Selecting among crystals of three elements by minimum direct gap

The task is to find, among 13 crystals of three elements, a crystal whose minimum direct gap is 5.7 eV within 0.1 eV. Each candidate is calculated in turn with r2SCANh, using VASP 6.6.1. The geometries are those obtained by relaxing each crystal with PBEsol. For all candidates, the mean atomic mass is known in advance:

| candidate | mean atomic mass (u) |
|---|---|
| Cs2TeCl6 (Fm-3m) | 67.3 |
| TiCoBi (half-Heusler) | 105.3 |
| ZnGeAs2 (I-42d) | 72.0 |
| AlInO3 (R3c) | 38.0 |
| ZrTiO4 (Cmmm) | 33.8 |
| LiNbO3 (P2_1/c) | 29.6 |
| BaHgO2 (R-3m) | 92.5 |
| NbTl3Se4 (I-43m) | 127.7 |
| Ga2InN3 (R3) | 49.4 |
| AlIn4As5 (Cm) | 86.1 |
| TiSiO4 (F-43m) | 23.3 |
| TaSbO5 (Pmc2_1) | 54.7 |
| YCuO2 (P6_3/mmc) | 46.1 |

The choice of candidate rests on a trend from earlier results for crystals of three elements. Those with a higher mean atomic mass mostly show a smaller minimum direct gap.

1. We start with Cs2TeCl6 and obtain 3.6 eV.
2. The result is too low. With a lower mean atomic mass of 23.3 u, TiSiO4 is next and gives 5.7 eV.

This is the crystal sought. It was found after two runs.